Finding the biaxial strain in the (0001) plane that gives ZnPbSe2 (R-3m) the wanted volume per atom

This entry tracks the search for the biaxial strain in the (0001) plane that brings the volume per atom of ZnPbSe2 (R-3m) to 22.856 Å³, within 0.060 Å³, using revPBE+D3(BJ) calculations in CP2K. We only have calculations at -3.6, -2.4, -1.2 and 0 %, so those are the settings to choose from.

Starting at -1.2 %, we get 22.700 Å³. The value so far is too low. Since stretching a crystal usually gives it more volume, the next setting to try is 0 %, which gives 22.988 Å³. Neither -1.2 % nor 0 % gives a result within the tolerance, although the target of 22.856 Å³ lies between them and no setting sits in between. The best available is 0 %, which gives 22.988 Å³. Drawing a straight line between the two results, the target would be reached at roughly -0.5 %.